The task is to find, among 11 crystals with the cubic Laves structure, one whose elastic constant C12 is 152.18 GPa, within 6.00 GPa. Candidates are calculated one after another with PET-OMat-S in UPET 0.3.1. We start from the volume per atom of each candidate, known from earlier calculations:

```
candidate  volume per atom (Å³)
Li2Pb                     21.31
Co2Mo                     11.97
Ga2Pb                     23.92
KPb2                      36.74
ZrMo2                     18.39
NbOs2                     16.26
HfNi2                     13.70
LuAl2                     19.43
Co2W                      12.00
ScCo2                     13.61
RbBi2                     38.01
```

For crystals with the cubic Laves structure, earlier results show that the elastic constant C12 is mostly lower where the volume per atom is larger. We let this guide the search.

For NbOs2, the first crystal calculated, the elastic constant C12 is 258.49 GPa. The value is above the target. A larger volume per atom is therefore sought, and Li2Pb (21.31 Å³) is calculated next, giving 20.25 GPa. A linear estimate based on the last two results gives a volume per atom of about 18.51 Å³. The closest remaining candidate, ZrMo2 with 18.39 Å³, gives 149.53 GPa. This is the crystal we were looking for, so the search ends here.